Using GPAW 26.7.0 with PBE, a series of runs is made to locate the biaxial strain in the (111) plane at which the density of CsPbBr3 (cubic perovskite) matches 4.472 g/cm³ to within 0.006 g/cm³. The available runs are restricted to -2, -1, 0, +1 and +2 %.

At 0 %, the starting point, the result is 4.445 g/cm³. The value so far is too low. Since stretching a crystal usually lowers its density, the next setting lies on the side this indicates, and −2 % gives 4.508 g/cm³. Fitting a straight line to the last two results puts the target at roughly −0.9 %. The closest setting that can be used is −1 %, and it gives 4.476 g/cm³. This is within tolerance of the target, so the search ends here.